At which pressure does the minimum optical phonon frequency of NaTaN2 (R-3m) reach 84.8 cm⁻¹, within 3.0 cm⁻¹? Calculations with PBEsol in VASP answer this. Runs can only be done at 0, 2.5, 5, 7.5 and 10 GPa. Nothing in between is available.

The first run, at 0 GPa, gives 62.6 cm⁻¹. Run 1 was at an end of the available range. The value was too low. The search continues on the one remaining side. Setting 5 GPa gives 98.8 cm⁻¹. A straight line through the last two runs reaches the target at about 3.1 GPa. The nearest available setting is 2.5 GPa, which gives 83.6 cm⁻¹. This lies within the tolerance, and the search ends.